At which biaxial strain in the (10-10) plane the strain normal to the plane of YRu3Si2 (P6/mmm) comes to -1.1 %, within 0.3 %, is settled here by calculations with PET-MAD-S 1.6 in UPET 0.3.1. Only the settings -3, -1.5, +1.5 and +3 % were available for the runs.

With -1.5 % as the first setting, the result is 1.5 %. It is known that a crystal that is stretched in a plane usually gets thinner across it. With the present value too high, the next run therefore uses +1.5 %, which yields -1.3 %. Here the tolerance is met, and the search stops after two runs in total.